## Finding the biaxial strain in the (0001) plane at which MgSiAs2 (R-3m) has the desired minimum optical phonon frequency

Runs with MACE-MPA-0 in MACE 0.3.16 were used to locate the biaxial strain in the (0001) plane at which the minimum optical phonon frequency of MgSiAs2 (R-3m) equals 118.0 cm⁻¹ to within 0.4 cm⁻¹. Only 0, +1, +2 and +3 % are available as settings for the runs.

The first run, at 0 %, gives 121.2 cm⁻¹.

The first result, taken at the outermost setting, exceeded the target. The search can only move one way from there, so +2 % followed, giving 115.3 cm⁻¹.

The straight line through the two most recent points crosses the target at about +1.1 %. Running at +1 %, the nearest option, gives 118.2 cm⁻¹.

The value is acceptably close to 118.0 cm⁻¹, so no further runs are needed.